Finding a crystal with a chosen elastic constant C12 among crystals that contain cadmium

Which of 11 crystals that contain cadmium has an elastic constant C12 of 49.6 GPa, to within 4.0 GPa? We calculate the elastic constant C12 for one candidate at a time, using SevenNet-l3i5 in SevenNet. For each candidate, the formation energy has been calculated before, and we gather these values in the table below.

\begin{tabular}{lrr}
\hline
candidate & structure & formation energy (eV/atom) \\
\hline
Ga2CdSiO6 & P-6m2 & -1.483 \\
Mn2AlInCd2Cu2 & P4mm & 0.054 \\
Mg2ZnCdSe4 & P4/mmm & -0.809 \\
In2CdSnO6 & P-6m2 & -1.296 \\
Zn5Cd2SeS6 & R3m & -0.726 \\
Zn3Cd2Te2S3 & R3m & -0.551 \\
MgCd3Se3S & R3m & -0.781 \\
Mg4Cd3O7 & R-3m & -1.927 \\
Mn3ZnCd2Te6 & P312 & -0.148 \\
MgZn2CdSe4 & P3m1 & -0.805 \\
CdBiO3 & R3 & -1.021 \\
\hline
\end{tabular}

Earlier results for crystals that contain cadmium show that formation energy and elastic constant C12 mostly move in opposite directions, so that a higher formation energy tends to go with a smaller value of elastic constant C12. We use this to guide the choice among the candidates.

Beginning with Zn3Cd2Te2S3, we find 40.6 GPa. The value lies below the target, so the next candidate should have a lower formation energy. We take Zn5Cd2SeS6, with -0.726 eV/atom, and obtain 45.0 GPa. A linear estimate from the last two points places the target at a formation energy of roughly -0.909 eV/atom. We therefore take Mg2ZnCdSe4 (-0.809 eV/atom), the nearest of those left, and obtain 47.5 GPa. The result meets the condition, so this is the crystal sought, found after three runs.